Tuning the density of AlBN2 (Pmm2) by pressure

At which pressure does the density of AlBN2 (Pmm2) come to 2.586 g/cm³, within 0.020 g/cm³? Calculations with r2SCAN+rVV10 in the unnamed code answer this. Runs are available only at the following settings: 0, 1.5, 3, 4.5 and 6 GPa.

The first run, at 6 GPa, gives 2.834 g/cm³. The value so far is too high. Since pressure raises the density, the next setting to try is 3 GPa, and it gives 2.708 g/cm³. A linear estimate based on the last two runs suggests 0.1 GPa. Since 0 GPa is the nearest setting available, that is where the next run goes. It gives 2.531 g/cm³. A linear estimate from the last two runs points to about 0.9 GPa. The run is made at 1.5 GPa, the nearest available setting, and yields 2.630 g/cm³. The search ends without a match. Settings 0 GPa and 1.5 GPa are neighbours, and the target of 2.586 g/cm³ falls between their results, yet both miss the tolerance. The nearer one is 1.5 GPa, which gives 2.630 g/cm³. Drawing a straight line between the two results puts 2.586 g/cm³ at roughly 0.8 GPa.

The following table gathers every run described so far, listed in the order they were done.

| pressure (GPa) | density (g/cm³) |
|---|---|
| 6 | 2.834 |
| 3 | 2.708 |
| 0 | 2.531 |
| 1.5 | 2.630 |